Finding a crystal of the desired bulk modulus among crystals that contain gallium

We looked for a crystal with a bulk modulus of 65 GPa, within 1 GPa, among 10 crystals that contain gallium. Each candidate was calculated in turn with PET-MAD-S 1.6 in UPET.

Values of the formation energy, known for each candidate from earlier work, are given in the table below.

```
candidate             formation energy (eV/atom)
Ga5SbAs2P2 (Imm2)                         -0.400
Ga5AsP3N (Cm)                             -0.412
Al2GaInSb2As2 (Pmm2)                      -0.339
AlGa3P4 (P-43m)                           -0.574
Al6GaAs7 (R3m)                            -0.591
Ga7Sb3P4 (Cm)                             -0.336
Ga3In2SbAs4 (R3m)                         -0.323
GaInP2 (P3m1)                             -0.402
Ga4In6Sb3AsP6 (Pm)                        -0.301
ZnGa8Pt (C222)                            -0.125
```

Earlier results for crystals that contain gallium had shown that those with a higher formation energy mostly had a lower bulk modulus, and this guided the choice.

The first crystal calculated was Al6GaAs7. Its bulk modulus came out at 68 GPa. Since the result was too high, the search moved to AlGa3P4, a crystal with a higher formation energy of -0.574 eV/atom. Its value was 79 GPa. With AlGa3P4, the search moved away from the target, contrary to the rule of thumb. The formation energy clearly did not account for everything, and the search continued. As the value was above the target, Ga5SbAs2P2 was calculated next, having a higher formation energy, -0.400 eV/atom. It gave 65 GPa. The crystal examined last was accordingly the one being looked for.